The pressure that brings Ti3VSi2Ge2 (Pmmm) to a chosen lattice parameter c

The lattice parameter c of Ti3VSi2Ge2 (Pmmm) should come to 7.43 Å, within 0.01 Å. The question is which pressure achieves this, and PBE calculations in the unnamed plane-wave code settle it. Runs were possible at a fixed set of values, namely 0, 4, 8 and 12 GPa.

The search begins at 0 GPa, which gives 7.51 Å.

A known effect guides the next step: pressure usually shortens the lattice parameters. The value so far is too high. So the search moves to 4 GPa. That run gives 7.48 Å.

A linear estimate from the last two runs puts the target near 10.7 GPa. We run at 12 GPa, the nearest setting. The result is 7.43 Å.

That is within the tolerance, so the search ends here.